Which of 11 crystals that contain yttrium has a mean nearest-neighbour distance of 2.2418 Å, within 0.0400 Å? To answer this, the mean nearest-neighbour distance is computed for each candidate in turn, with SevenNet-0 in SevenNet.

For each candidate, the mean atomic mass is known in advance. The values are:

| candidate | structure | mean atomic mass (u) |
|---|---|---|
| YScO3 | R3 | 36.4 |
| YScP2O8 | I-4m2 | 27.0 |
| LaYAl2O6 | R32 | 37.8 |
| Y2Si3P4O3 | P-42_1m | 36.2 |
| Y2O3 | R-3c | 45.2 |
| LuYO2F2 | R3m | 55.6 |
| GdY3Sc4O12 | Pm | 39.8 |
| Y5Si3 | P6_3/mcm | 66.1 |
| YFePt4 | P-6m2 | 154.2 |
| YTlAgAuO4 | P3m1 | 82.8 |
| YScSi2O7 | C2/c | 27.5 |

In selecting candidates, use was made of the observation that crystals that contain yttrium with a higher mean atomic mass mostly have a larger mean nearest-neighbour distance, according to earlier results. YScO3 is calculated first and gives 2.1429 Å. Since the result is too low, Y2O3 is chosen next for its higher mean atomic mass of 45.2 u. Its calculated value is 2.2534 Å. This crystal is therefore the one sought.